A formation energy of −2.21 eV/atom, within 0.10 eV/atom, is sought among 13 crystals that contain scandium. The formation energy of each candidate is obtained separately from a MACE-MPA-0 calculation in MACE. The table below lists the volume per atom for each candidate, taken from earlier calculations.

```
candidate          structure  volume per atom (Å³)
RbMgScN2               P-4m2                 20.58
ScGa3             Cu3Au type                 17.56
LaScO3      cubic perovskite                 13.51
Sc2AlInS6                 R3                 20.59
LaScSb                I4/mmm                 28.79
Lu2ScTaO7               Ama2                 12.45
YScTa2O8                  C2                 12.00
ScSbO4                 P-4m2                 10.99
Sc2O3                 Pna2_1                 12.63
Sc2ZnPbO6              P-6m2                 13.01
Y2ScInN4               I-4m2                 13.51
SmScIr4                F-43m                 17.84
Sc2PbB2Se7               R32                 34.64
```

Earlier results for crystals that contain scandium show that those with a larger volume per atom mostly have a higher formation energy, and this guides the choice of candidates.

The first candidate is SmScIr4, with a calculated formation energy of −0.73 eV/atom. The value is too high, which points to a smaller volume per atom. The next choice, ScSbO4 at 10.99 Å³, yields −2.29 eV/atom. The value is close enough to the target of −2.21 eV/atom, so the search ends with this crystal.